At what pressure does Li2O (antifluorite) reach a volume per atom of 8.06 Å³, within 0.03 Å³? I addressed this with a series of PBEsol calculations in VASP. Calculations can be carried out only at the following settings: 0, 3, 6 and 9 GPa.

The initial calculation at 9 GPa resulted in 7.35 Å³. The value obtained so far was too low. Since pressure lowers the volume per atom, I chose 3 GPa as the next setting, which gave 7.77 Å³.

A linear estimate from the last two runs places the target near -1.1 GPa. I therefore ran at 0 GPa, the closest setting available, and obtained 8.04 Å³. With this value inside the tolerance, I stopped the search after three runs in total.